## A worked search: matching a target formation energy among crystals that contain bismuth

Our question: among 12 crystals that contain bismuth, which one has a formation energy of -1.7399 eV/atom, to within 0.1000 eV/atom? Each candidate is calculated separately with MACE-MPA-0 in MACE.

Here is the mean nearest-neighbour distance for each candidate, as found in earlier calculations.

| candidate | structure | mean nearest-neighbour distance (Å) |
|---|---|---|
| BaLaBiH8 | C2 | 2.2883 |
| Pd2BiSb | P-6m2 | 2.7961 |
| Sr4Bi3Sb4P | I4mm | 2.9335 |
| NaHf2BiO6 | R3 | 2.1225 |
| Y2Ni2BiSb | R3m | 2.7530 |
| Ba4BiP | Cmcm | 3.4420 |
| YSc2BiO6 | P-3m1 | 2.1283 |
| Ba2NbBiO6 | Pmm2 | 2.1565 |
| Ca2CuBiO4 | P4/mmm | 2.2534 |
| PdBi | Cmc2_1 | 2.9044 |
| LaAl2BiO6 | P4_2/mcm | 2.0412 |
| NaNb2BiO6 | P4mm | 2.1061 |

Earlier results for crystals that contain bismuth show that those with a larger mean nearest-neighbour distance mostly have a higher formation energy. We can use this to guide our choice. The first candidate is NaHf2BiO6, and its formation energy comes out as -2.8493 eV/atom. To bring the value up toward the target, we try Y2Ni2BiSb, with a larger mean nearest-neighbour distance of 2.7530 Å. The result is -0.7911 eV/atom. To bring the value down toward the target, we try BaLaBiH8, with a smaller mean nearest-neighbour distance of 2.2883 Å. The result is -0.1695 eV/atom. This is a reminder that a rule of thumb can fail: BaLaBiH8 took us further from the target. The mean nearest-neighbour distance is not the only factor, so we keep searching. To bring the value down toward the target, we try YSc2BiO6, with a smaller mean nearest-neighbour distance of 2.1283 Å. The result is -3.0749 eV/atom. A linear estimate from the last two results suggests a mean nearest-neighbour distance of about 2.2018 Å. Among the crystals still left, Ba2NbBiO6 is nearest, at 2.1565 Å. Its result is -2.5127 eV/atom. Since the value falls short, we look for a larger mean nearest-neighbour distance. Ca2CuBiO4 has 2.2534 Å, and its result is -1.7059 eV/atom. We are now close enough to the target of -1.7399 eV/atom, and this crystal is the one we wanted.